### Finding a crystal with a given ionisation energy among films with (10-10) faces that contain nitrogen

Among 14 films with (10-10) faces that contain nitrogen, the task is to identify a crystal whose ionisation energy equals 5.87 eV within 0.10 eV. Each candidate in turn is calculated with PBEsol in the unnamed code. The mean nearest-neighbour distance of each candidate, known from earlier calculations, is listed in the table below.

<table>
<tr><th>candidate</th><th>crystal structure</th><th>film</th><th>mean nearest-neighbour distance (Å)</th></tr>
<tr><td>AlGa4N5(10-10)</td><td>–</td><td>14 Å, Al at the surface</td><td>1.89</td></tr>
<tr><td>Al3GaIn2N6(10-10)</td><td>–</td><td>9 Å, In at the surface</td><td>1.93</td></tr>
<tr><td>Mg3N2(10-10)</td><td>P6_3/mmc</td><td>9.0 Å</td><td>2.05</td></tr>
<tr><td>ScInN2(10-10)</td><td>R-3m</td><td>3.8 Å</td><td>2.12</td></tr>
<tr><td>AcN(10-10)</td><td>wurtzite</td><td>11.0 Å</td><td>2.41</td></tr>
<tr><td>Al5GaN6(10-10)</td><td>P31m</td><td>14.1 Å</td><td>1.86</td></tr>
<tr><td>GaN(10-10)</td><td>wurtzite</td><td>5.5 Å</td><td>1.84</td></tr>
<tr><td>Sc2InN3(10-10)</td><td>P-3m1</td><td>8.4 Å</td><td>2.08</td></tr>
<tr><td>Al4As3N(10-10)</td><td>–</td><td>14 Å, N at the surface</td><td>2.25</td></tr>
<tr><td>GaIn5N6(10-10)</td><td>P31m</td><td>15.6 Å</td><td>2.05</td></tr>
<tr><td>Al3GaB2N6(10-10)</td><td>–</td><td>9 Å, B at the surface</td><td>1.70</td></tr>
<tr><td>InN(10-10)</td><td>wurtzite</td><td>9.2 Å</td><td>2.09</td></tr>
<tr><td>AlGa3In2N6(10-10)</td><td>P31m</td><td>14.8 Å</td><td>1.94</td></tr>
<tr><td>ScGaN2(10-10)</td><td>R-3m</td><td>5.4 Å</td><td>1.93</td></tr>
</table>

Earlier results for films with (10-10) faces that contain nitrogen indicate that a larger mean nearest-neighbour distance mostly goes together with a lower ionisation energy. The choice of candidates was based on this.

The first candidate is GaIn5N6(10-10), and its ionisation energy comes out as 5.32 eV.

This is too low, so a crystal with a smaller mean nearest-neighbour distance is tried next: AlGa3In2N6(10-10), whose mean nearest-neighbour distance is 1.94 Å. It gives 5.48 eV.

With the result too low, AlGa4N5(10-10) is chosen next for its smaller mean nearest-neighbour distance of 1.89 Å. It gives 5.50 eV.

Since the result lies below the target, the next candidate should have a smaller mean nearest-neighbour distance. This is Al5GaN6(10-10), with 1.86 Å, and its calculation gives 5.90 eV.

Since this lies within the tolerance, the crystal in question is the one sought, and the search stops after four runs.